### The volume per atom across crystals of space group Cmcm and the search for a desired value

Which of 13 crystals of space group Cmcm attains a volume per atom of 14.3 Å³, within a tolerance of 0.6 Å³? Candidates are calculated in turn, at the PBEsol level in Quantum ESPRESSO. The candidates, together with their mean atomic mass, already known, are set out below.

| candidate | mean atomic mass (u) |
|---|---|
| SrCuO2 | 45.79 |
| Zr3N2O3 | 43.71 |
| YGe | 80.77 |
| Ta3N5 | 76.61 |
| ZrAl | 59.10 |
| BaSi | 82.71 |
| CaCuO2 | 33.91 |
| BaCuO2 | 58.22 |
| Li4ZrO4 | 20.33 |
| InSb | 118.29 |
| CaIrO3 | 56.06 |
| CaIrS2O | 62.48 |
| Li2La2Ge3 | 72.80 |

The choice is guided by earlier results for crystals of space group Cmcm, in which the volume per atom is mostly larger where the mean atomic mass is higher.

We begin with Li2La2Ge3, which gives 21.0 Å³. This is too high, so a crystal with a lower mean atomic mass is taken next: Zr3N2O3, whose mean atomic mass is 43.71 u. It gives 14.1 Å³. This is the crystal that was sought, and the search ends after two runs.